Screening crystals of space group Pm for a crystal with a given mean nearest-neighbour distance

To find a crystal among 12 crystals of space group Pm whose mean nearest-neighbour distance is 1.9534 Å, within 0.0200 Å, we run PET-OMat-S calculations in UPET 0.3.1 for one candidate at a time. The following table gives the known mean atomic mass for every candidate.

| candidate | mean atomic mass (u) |
|---|---|
| PdPt3SiGe3 | 117.2 |
| FeNi3B4 | 34.4 |
| CoNi6IrSi4Ge4 | 62.9 |
| Si5GeN8 | 23.2 |
| GaIn3SbN3 | 72.2 |
| Mn3ZnSe3S | 62.4 |
| In3BAs4 | 81.9 |
| Zr2Ni4PdIrSi8 | 58.8 |
| AlGaSbP | 62.4 |
| Pd3Pt2RuSi3 | 99.4 |
| TaCo3Ni3Mo | 78.7 |
| Ga2In2As3P | 78.1 |

The choice is guided by a trend seen in earlier results for crystals of space group Pm: a higher mean atomic mass mostly comes with a larger mean nearest-neighbour distance. For Pd3Pt2RuSi3, the first candidate, the result is 2.4265 Å. Being above the target, this points to a lower mean atomic mass, so we try Zr2Ni4PdIrSi8 at 58.8 u. It yields 2.3817 Å. The result is too high. Following the rule of thumb, we pick Si5GeN8, which has a lower mean atomic mass of 23.2 u, and obtain 1.7492 Å. A linear estimate from the last two results suggests a mean atomic mass near 34.7 u. The closest remaining candidate is FeNi3B4, at 34.4 u, which yields 1.9533 Å. The result agrees with 1.9534 Å within the tolerance, so this is the crystal that was sought.